Search among crystals that contain titanium for a target formation energy

The search covers 9 crystals that contain titanium. Formation energy is calculated successively with SevenNet-l3i5 in SevenNet 0.13.0 until a value within 0.070 eV/atom of -0.302 eV/atom is found.

The mean nearest-neighbour distance of each candidate is known from earlier calculations:

| candidate | mean nearest-neighbour distance (Å) |
|---|---|
| Ti3Sn2Sb2 (C2/m) | 2.82 |
| TiCo6SiGe5 (P6mm) | 2.42 |
| TiNbSi2 (Immm) | 2.62 |
| TiMoC (P3m1) | 2.10 |
| Ti2Pb2O5 (P4/mmm) | 2.15 |
| HfTiC2 (R-3m) | 2.23 |
| YScTi2O6 (P3m1) | 2.11 |
| HfTiN2O (Cc) | 1.97 |
| TiCoCuPt (Pmmm) | 2.59 |

The choice of the next candidate follows a trend seen in earlier results for crystals that contain titanium: a larger mean nearest-neighbour distance mostly comes with a higher formation energy.

Candidate 1: TiCoCuPt, result -0.433 eV/atom. Below target. A candidate with a larger mean nearest-neighbour distance is taken: TiNbSi2, mean nearest-neighbour distance = 2.62 Å, giving -0.433 eV/atom. The result falls short of the target. The next choice, Ti3Sn2Sb2, has a larger mean nearest-neighbour distance of 2.82 Å and gives -0.332 eV/atom. This crystal fits the search, which ends after three runs.